Using r2SCAN+D3(BJ) in VASP, we look for the strain along [010] under uniaxial stress at which HCl (Cmc2_1) reaches a transverse strain of -0.56 %, allowing a deviation of 0.08 %. Runs exist for -2.4, -1.2, +1.2 and +2.4 % and for no other settings, so the question has to be answered on this grid.

At +2.4 %, the starting point, the result is -0.80 %. Our current result is too low. We know from physics that a crystal that is stretched in one direction usually shrinks across it. This points to +1.2 % as the next setting, and the calculation gives -0.41 %. At this point the target of -0.56 % is bracketed by the neighbouring settings +1.2 % and +2.4 %, yet both results still miss the tolerance. The closest result belongs to +1.2 %, namely -0.41 %. If we join the two results by a straight line, it crosses the target at about +1.7 %.